The question addressed here is at which pressure the lattice parameter c of Ba2ZrSnO6 (P4/mmm) reaches 4.1354 Å, within 0.0040 Å, and calculations with LAMMPS at the rigid-ion Morse level are used to answer it. Calculations are available only at 0, 3, 6 and 12 GPa, so the answer has to be drawn from these settings.

The search begins at 0 GPa, where the result is 4.1715 Å.
The result so far was too high, and since pressure usually shortens the lattice parameters, the next run used 6 GPa, which gave 4.1266 Å.
Since the results at 0 GPa and 6 GPa bracket the target, 3 GPa, lying between them, is tried next and yields 4.1480 Å.
No available setting satisfies the target of 4.1354 Å. The results for the adjacent settings 3 GPa and 6 GPa lie on either side of it without coming within the tolerance, and the nearer of them, 6 GPa, gives 4.1266 Å. Interpolating linearly between the two suggests that the target would be reached at about 4.8 GPa.